Using PBEsol in GPAW 26.7.0, we look for the strain along [111] under uniaxial stress that brings the volume per atom of Sn (diamond) to 34.52 Å³, within 0.03 Å³. The runs can only be made at the following settings: -2, -1, 0, +1 and +2 %.

As a starting point, we take −2 %. The result is 34.36 Å³. We know that stretching a crystal usually gives it more volume. With the current value too low, this points to −1 % as the next setting, which gives 34.53 Å³. This is within the tolerance, so the search ends after two runs.